This search looks for the biaxial strain in its plane at which Mn2AsPS6 (single layer) has a maximum atomic spin moment of 3.69 μB, within 0.01 μB. Each run uses LDA in GPAW. The structures used here come from an earlier relaxation with r2SCAN. Runs are available only at 0, +1.5, +3 and +6 %.

Run one is at +6 % and gives 3.75 μB. The starting setting was the most extreme one available. Its value exceeded the target. Settings on the far side do not exist, so the search moved the other way. With +1.5 %, the value is 3.67 μB. From a straight line through the last two runs, the target lies at about +2.6 %. At +3 %, the nearest setting, the result is 3.69 μB. The target of 3.69 μB is reached within the tolerance. The search ends here after three runs.